To find the pressure that gives GaNiCuPd (F-43m) a Fermi velocity of 5.71 ×10⁵ m/s (within 0.01 ×10⁵ m/s), I ran GPAW with PBE at several settings. We can only run it at 0, 2.5, 5 and 10 GPa.

I began with a run at 0 GPa. It came out at 5.52 ×10⁵ m/s.
My first run was at an end of the range. The value came out too low. That leaves settings on one side only, so I moved to 2.5 GPa. It gives 5.57 ×10⁵ m/s.
Drawing a straight line through the last two points gives about 9.5 GPa. The closest I could run was 10 GPa, which gave 5.71 ×10⁵ m/s.
This lies within the tolerance of the target. The search took three runs.